Screening of crystals that contain titanium for a wanted density of states near the Fermi level

A density of states near the Fermi level of 0.746 states/eV per atom, to within 0.020 states/eV per atom, is the aim of a search among 13 crystals that contain titanium. Candidates are calculated one at a time with PBEsol in the unnamed code. For each candidate, the volume per atom from earlier calculations is shown in the table.

| candidate | structure | volume per atom (Å³) |
|---|---|---|
| ScTiO3 | R-3c | 10.7 |
| Ti2TaC3 | P-3m1 | 10.3 |
| TiAl2Mo3C2 | P3m1 | 13.1 |
| TiWCN | P4/mmm | 9.8 |
| TiVC2 | P-6m2 | 11.0 |
| ZrTiNbN3 | P3m1 | 10.5 |
| Ti4MoN5 | C2/m | 9.4 |
| Ti2VMoN2 | Imm2 | 11.7 |
| Hf2TiMoN4 | I4/mmm | 10.6 |
| TiP2 | P6/mmm | 14.0 |
| Ti2AlRu3 | P4/mmm | 13.8 |
| Ti3CN | R3m | 11.3 |
| Ti2CuRu | P4mm | 14.1 |

Earlier results for crystals that contain titanium indicate that a larger volume per atom mostly comes with a higher density of states near the Fermi level, and the candidates are chosen with this in mind.

1. The search starts with Ti3CN, giving 0.706 states/eV per atom.
2. This is too low, so a crystal with a larger volume per atom is taken next: Ti2VMoN2, with 11.7 Å³. It gives 0.737 states/eV per atom.

The target value of 0.746 states/eV per atom is reached with this crystal, after two runs in total.